## Setting the lattice parameter a of Sc2Sb2Te3Se3 (single layer) through the share of Se replaced by S

The lattice parameter a of Sc2Sb2Te3Se3 (single layer) is to be brought to 3.9995 Å, within 0.0040 Å. The required share of Se replaced by S is found by runs with PET-OMat-S, done in UPET. Calculations can be carried out at 0, 33.3, 66.7, 83.3 and 100 %, and at no other settings.

The starting point is 100 %. There, 3.9811 Å is found. Too low a value was returned by the first run. That run had been made at an extreme setting. For this reason the remaining candidates all lie on one side, and 66.7 % is taken next. The result is 3.9989 Å. The target of 3.9995 Å is therefore reached within the tolerance. The search stops here.